Crystals that contain fluorine: selection of a candidate by band gap

This search examines 11 crystals that contain fluorine for a band gap of 3.2 eV, with a tolerance of 0.2 eV. Each candidate is calculated individually with PBE, using Quantum ESPRESSO 7.5.

The candidates and their formation energy, as known from earlier calculations, are given in the table below.

| candidate | formation energy (eV/atom) |
|---|---|
| Cs4RbBr2F3 (P4/mmm) | -2.2057 |
| Ba3PbF8 (Pm-3m) | -3.5017 |
| ScTl3F6 (Fm-3m) | -2.6727 |
| NaBiCl2F2 (P4mm) | -1.8757 |
| CdHF (half-Heusler) | -0.7995 |
| La2Y2N3F3 (Pm) | -2.4499 |
| NaBF4 (Cmcm) | -2.9400 |
| Li3CuF6 (R-3) | -2.3404 |
| SrZnNF (P4/nmm) | -1.5192 |
| RbKCu2F6 (Fm-3m) | -2.0705 |
| Mg3PbF8 (Cmmm) | -3.0431 |

In earlier results for crystals that contain fluorine, the crystals with a higher formation energy mostly have a smaller band gap. The search makes use of this.

1. NaBF4 is calculated first. Its band gap is 7.8 eV.
2. Since the result is too high, the search moves to a higher formation energy. The candidate SrZnNF, whose formation energy is -1.5192 eV/atom, gives 1.2 eV.
3. The last two results, joined by a straight line, point to a formation energy of about -1.9497 eV/atom. Calculation for the nearest remaining candidate, NaBiCl2F2 with -1.8757 eV/atom, returns 2.7 eV.
4. According to a linear estimate based on the last two results, the target corresponds to a formation energy of about -1.9945 eV/atom. RbKCu2F6, at -2.0705 eV/atom, is the closest candidate remaining and gives 0.0 eV.
5. Against the expected tendency, RbKCu2F6 gives a value further from the target. This shows that the formation energy alone does not determine the outcome, and the search proceeds. As the result falls short of the target, the next candidate should have a lower formation energy. ScTl3F6, at -2.6727 eV/atom, is chosen and yields 3.2 eV.

This result matches the target within the tolerance, so the crystal is the one being looked for. The search required five runs.